## Search over share of Ge replaced by Sn for a given lattice parameter c of Si4Ge5C3 (Cm)

For Si4Ge5C3 (Cm), we look for the share of Ge replaced by Sn at which the lattice parameter c equals 9.692 Å within a tolerance of 0.050 Å. The answer is found by running PBE calculations in VASP at several settings. Runs can be carried out at 0, 20, 60, 80 and 100 % and at no other settings.

Starting at 60 %, the value obtained is 9.078 Å. The result is too low, but one run cannot show which way the setting should change, so the next calculation is done at 0 %. It gives 8.600 Å.

That step moved away from the target. The search therefore turns to the other side, and the run at 100 % yields 9.682 Å. That result lies close enough to the target of 9.692 Å, and no further runs were needed.